Here we search among 10 crystals that contain caesium for a crystal with an effective electron mass of 0.297 mₑ, give or take 0.030 mₑ. Each candidate is calculated separately with PBE in SIESTA. The band gap of each candidate is already known from earlier calculations, and the table below lists it.

```
candidate                  band gap (eV)
CsBrF (I4/mmm)                      2.40
CsK3Cl4 (Pm-3m)                     4.65
CsAlH4 (Pnma)                       5.14
CsInO2 (P6_3/mmc)                   1.82
CsMgF3 (cubic perovskite)           6.58
Cs2SrSnCl6 (P4/mmm)                 1.79
Cs2AlInBr2Cl4 (I4/mmm)              2.41
CsRbNa4B2O6 (Pmm2)                  3.09
Cs2Y2Cd2Te5Se (Amm2)                1.54
Cs2AlInBr4Cl2 (I4/mmm)              2.13
```

Earlier results for crystals that contain caesium show that those with a larger band gap mostly have a larger effective electron mass as well, and we can use this to guide our choice. Our first choice is Cs2AlInBr4Cl2. Its effective electron mass turns out to be 0.352 mₑ. To bring the value down toward the target, we pick a crystal with a smaller band gap, namely CsInO2 with 1.82 eV. It yields 0.281 mₑ. That is close enough to 0.297 mₑ, which makes this crystal the one we wanted. We needed two runs to find it.